Data on Y2C3N6 (C2/m): strain normal to the plane versus biaxial strain in the (001) plane

This section follows a search for the biaxial strain in the (001) plane that brings the strain normal to the plane of Y2C3N6 (C2/m) to -0.35 %, with a tolerance of 0.09 %, based on r2SCAN runs in the unnamed plane-wave code. Runs are available at -2.4, -1.2, +1.2 and +2.4 % and at no other settings, which means the setting in question can only be one of these.

At +2.4 %, the first value obtained is -0.81 %. It is known that a crystal that is stretched in a plane usually gets thinner across it. With the current value too low, this pointed the search toward -1.2 %, and the run there gave 0.43 %.

A linear estimate from the last two results places the target near +1.1 %. The closest setting available is +1.2 %, where the value is -0.41 %. This lies within the tolerance, so the search ends here after three runs.